**Selecting from crystals of four elements by effective hole mass**

Calculations with PBEsol in VASP 6.6.1 are run on 12 crystals of four elements in turn. The aim is an effective hole mass of 1.84 mₑ. The tolerance is 0.06 mₑ.

Each candidate has a band gap from earlier calculations. These values are collected in the following table.

```
candidate,band gap (eV)
Cd2PbSeS2 (P3m1),1.14
YBiSeO2 (Cmcm),1.43
Sc2AlInSe6 (R3),0.68
MgBe5B4O12 (P2/m),5.17
LiGa2CuTe4 (I-4),0.86
ZrHf2SnO8 (Pmmm),2.37
RbK3ZnP2 (R3m),0.90
Sc4Al3InN8 (P2/m),0.72
BaZr2PbO6 (Pmm2),3.31
Al3AuAs2Se2 (P-4m2),0.45
TiSiSn2O8 (Cmm2),1.93
MnCdB4H16 (Cmm2),2.00
```

In earlier results for crystals of four elements, the band gap and the effective hole mass mostly rise together. Candidates with a larger band gap are therefore expected to have a larger effective hole mass. This guides the choice.

The first candidate is TiSiSn2O8. Its effective hole mass comes out as 1.56 mₑ.

The result lies below the target. The search moves to a larger band gap. The next candidate is ZrHf2SnO8, with 2.37 eV. It yields 1.80 mₑ.

This is the crystal the search was looking for. It was found after two runs.